Search among 15 crystals that contain tellurium for an elastic constant C12 of 19 GPa, within 2 GPa. Method: PBEsol in VASP, one candidate per run. Mean nearest-neighbour distance from earlier calculations, by candidate:

| candidate | mean nearest-neighbour distance (Å) |
|---|---|
| GaHgSbTe (R3m) | 2.6778 |
| Mg3HgTe2S2 (P3m1) | 2.5646 |
| Ge3Te2Se (I4/mmm) | 2.8411 |
| KLiTe (P4/nmm) | 3.0582 |
| Ga2Te5 (I4/m) | 2.7033 |
| NaLaTe2 (R-3m) | 3.2091 |
| CdHg2Te2S (P3m1) | 2.6742 |
| ZnTe (wurtzite) | 2.6270 |
| Mg4Te3Se (P-4m2) | 2.7143 |
| BeCd2Te2Se (I-4m2) | 2.5594 |
| Mg2Cd3Te5 (I-4m2) | 2.7962 |
| MgTe3 (P-42_1m) | 2.8568 |
| Cd2TeSe (P-4m2) | 2.6953 |
| ZnCoTe2 (P-3m1) | 2.6181 |
| B2TeC (I-42d) | 1.8427 |

Guide for the choice: in earlier results on crystals that contain tellurium, those with a larger mean nearest-neighbour distance mostly had a lower elastic constant C12.

Candidate 1, Mg2Cd3Te5: elastic constant C12 24 GPa.

Above target. MgTe3, whose mean nearest-neighbour distance is larger at 2.8568 Å, gives 38 GPa.

The result for MgTe3 moved away from the target, against the rule of thumb. Mean nearest-neighbour distance is not all that counts. The search continues. A candidate with a larger mean nearest-neighbour distance should bring the value down. The next one is NaLaTe2, whose mean nearest-neighbour distance is 3.2091 Å, and it gives 18 GPa.

With a target of 19 GPa, this crystal meets the criterion, and no further crystals are needed.